One at a time, 9 films that contain oxygen are calculated with PBEsol in VASP until one has an electron affinity of 4.643 eV, within 0.070 eV.

For each candidate, the band gap is known from earlier calculations:

| candidate | crystal structure | film | band gap (eV) |
|---|---|---|---|
| MgTiO3(001) | C2/m | 12.7 Å | 2.9 |
| Te3Se2O10(001) | – | 9 Å, Se at the surface | 2.3 |
| MgBeO2(11-20) | P3m1 | 7.5 Å | 3.4 |
| Ga3NO3(0001) | P6_3/m | 4.7 Å | 0.8 |
| TeO2(001) | – | 9 Å, Te at the surface | 2.4 |
| TaNbO5(100) | Pmn2_1 | 5.8 Å | 2.2 |
| Ba2LiReO6(110) | Fm-3m | 5.7 Å | 2.1 |
| HfTiO4(100) | P2_1 | 4.9 Å | 2.7 |
| CeO2(111) | fluorite | 12.5 Å | 1.9 |

In earlier results for films that contain oxygen, band gap and electron affinity mostly move in opposite directions, a larger band gap coming with lower values of electron affinity. The next candidate is chosen accordingly.

1. The first result, for MgTiO3(001), is 3.656 eV.
2. Too low. Moving to a smaller band gap, the next candidate is Ba2LiReO6(110) (2.1 eV), which yields 3.287 eV.
3. Moving to Ba2LiReO6(110) took the result away from the target, so the band gap is only a rough guide. The search goes on. Since the result falls short of the target, we moved to a smaller band gap and calculated Ga3NO3(0001) (0.8 eV), obtaining 4.677 eV.

That meets the target of 4.643 eV, and the search stops after three runs.